The task is to find which of 15 crystals that contain iron has a volume per atom of 10.413 Å³, within 0.300 Å³. The volume per atom is calculated with MACE-MPA-0 in MACE, one candidate at a time.

The table below gives the mean atomic mass of each candidate, which is known beforehand.

```
candidate          mean atomic mass (u)
FeCo4W3P4 (Pm)                    80.58
MnFe2CoPd8 (Pmm2)                 89.74
InFeO3 (R3c)                      43.73
Mn2Fe2N (Cmmm)                    47.11
LaFe2P2 (I4/mmm)                  62.51
Ti2MnFe (P4/mmm)                  51.63
Fe14CoNi (Cmmm)                   56.22
AlFe3Co (Cm)                      50.69
FeNiB2 (Cm)                       34.04
V6FeGe (Pm-3)                     54.27
Fe2Co3Ag3 (Pmmm)                  76.51
MnFeS2O8 (Amm2)                   25.24
FeBO3 (R-3c)                      22.93
FeCoNi2B4 (Pmm2)                  34.43
Fe6Ni2AsP3 (Pm)                   51.69
```

For crystals that contain iron, previous results indicate that the mean atomic mass and the volume per atom tend to rise together, those with a higher mean atomic mass mostly having a larger volume per atom. We use this to pick candidates.

For Fe2Co3Ag3, the first candidate, the calculation gives a volume per atom of 13.875 Å³.

To bring the value down, we move to a lower mean atomic mass and take Mn2Fe2N, at 47.11 u. The calculation gives 10.329 Å³.

This crystal satisfies the search, which ends here after two runs.